Below, the pressure is varied for CuAu2Sn (Heusler) until its Fermi velocity lies within 0.02 ×10⁵ m/s of 8.87 ×10⁵ m/s. The calculations were done in FLEUR with LDA. The structures used here are not relaxed with the same method. They were relaxed earlier with r2SCAN. Calculations are available only at the following settings: 0, 2, 4 and 6 GPa.

A first calculation at 2 GPa yields 8.96 ×10⁵ m/s.

The result is above the target. A single run does not tell us the direction, so a second one follows at 0 GPa, giving 8.87 ×10⁵ m/s.

This is within the tolerance, so the search stops here.